The aim is to find the biaxial strain in the (001) plane at which Ba2MnCdO4 (P4/mmm) has an in-plane stress of -5.13 GPa to within 0.50 GPa, using PBEsol in Quantum ESPRESSO 7.5. We can carry out calculations at -2.4, -1.2, +1.2 and +2.4 %, and at no other settings.

We started at -1.2 %, which gives -2.43 GPa. Because more stretching needs more tensile stress, a result that is too high calls for a move towards -2.4 %. That run gives -5.45 GPa. Close enough to -5.13 GPa, so the search is complete. By interpolation, the value -5.13 GPa itself lies at about -2.27 %.